Which of 10 crystals that contain nitrogen has a density of 12.466 g/cm³, within 0.300 g/cm³? The search answers this by calculating one candidate at a time with r2SCAN in the unnamed code. The following table gives the mean atomic mass of each candidate, known beforehand.

```
candidate    structure  mean atomic mass (u)
Ta2MoN3            P-6                  83.3
GaAl3N4         P6_3mc                  25.8
Ga2In4As3N3       P3m1                  72.1
Ta5NbN6             Cm                  90.1
LuCN              C2/m                  67.0
Nb2Mo3N5         P-6m2                  54.4
NbVN2              P-6                  43.0
YSc3Al2N6           C2                  30.1
HfTaN2           P-6m2                  96.9
HfV3N4          P4/mmm                  48.4
```

Within crystals that contain nitrogen, the density is mostly higher where the mean atomic mass is higher. This rule from earlier results directs the search. The first candidate is Nb2Mo3N5. Its density comes out as 8.689 g/cm³. The result is too low. So the search turns to a higher mean atomic mass. The choice is Ta2MoN3, at 83.3 u. Its result is 12.338 g/cm³. This value is close enough to the target. No further crystal is checked.